## Finding the strain along [111] under uniaxial stress that gives AlAs (zinc blende) a chosen mean nearest-neighbour distance

The task is to find the strain along [111] under uniaxial stress at which AlAs (zinc blende) has a mean nearest-neighbour distance of 2.4801 Å. A result within 0.0010 Å counts. We use PET-OMat-S in UPET. Our choice is limited to -1, -0.5, 0, +0.5 and +1 %. Any other setting is outside what we can compute.

First try: 0 %. This gives 2.4825 Å.

So far the value is too high. Since stretching a crystal usually moves its atoms apart, the search moves to -0.5 %. That run gives 2.4757 Å. None of the settings gives a result within the tolerance. The target of 2.4801 Å is bracketed by the neighbours -0.5 % and 0 %. Of these, 0 % comes closest, with 2.4825 Å. If we join the two results by a straight line, the target sits at about -0.18 %.